We search 8 films that contain palladium for a net spin moment per atom of 0.444 μB, allowing 0.030 μB. One candidate at a time is calculated with WC in FLEUR. The structures used here come from an earlier relaxation with PBE. Before the search, the density of states near the Fermi level of each candidate is known from previous calculations, as listed below.

| candidate | crystal structure | film | DOS within 0.2 eV of the Fermi level (states/eV per atom) |
|---|---|---|---|
| Ni2Pd3Pt5(101) | – | 11 Å, Ni at the surface | 1.961 |
| Ni2Pd7(110) | – | 12 Å, Ni at the surface | 1.753 |
| NiPdPt2(110) | Pmmm | 8.9 Å | 1.732 |
| Co2Ni2PdPt(001) | – | 13 Å, Pd at the surface | 1.294 |
| Co2Pd7(110) | – | 12 Å, Co at the surface | 1.629 |
| CoPd(11-20) | R-3m | 8.0 Å | 1.263 |
| Fe3Pd(111) | Cu3Au type | 4.3 Å | 1.407 |
| Co2PdPt(110) | Pmmm | 8.7 Å | 1.280 |

Earlier results hold a useful trend for films that contain palladium. Their net spin moments per atom mostly fall as their densities of states near the Fermi level rise, so a higher density of states near the Fermi level points to a smaller net spin moment per atom, and this guides the choice. The calculation for CoPd(11-20), the first candidate, gives 1.142 μB. The value exceeds the target. A crystal with a higher density of states near the Fermi level is next, Co2Pd7(110) with 1.629 states/eV per atom, and it gives 0.718 μB. Too high, so we move to a higher density of states near the Fermi level. For Ni2Pd7(110), with 1.753 states/eV per atom, the result is 0.429 μB. That meets the tolerance. The search ends here after three runs.